SiGe3O8 (Immm): the biaxial strain in the (001) plane that gives a wanted band gap

Question: which biaxial strain in the (001) plane gives SiGe3O8 (Immm) a band gap of 2.396 eV, to within 0.040 eV? Runs with VASP at the PBE level settle it. Runs are available only at -3, -2, -1 and 0 %.

Starting at 0 %, we obtain 1.908 eV. With the first run at an extreme setting and its value too low, the search can only continue to one side. -2 % gives 2.424 eV.

This lies close enough to the target of 2.396 eV, and the search is complete after two runs. By interpolation, the value 2.396 eV itself lies at about -1.89 %.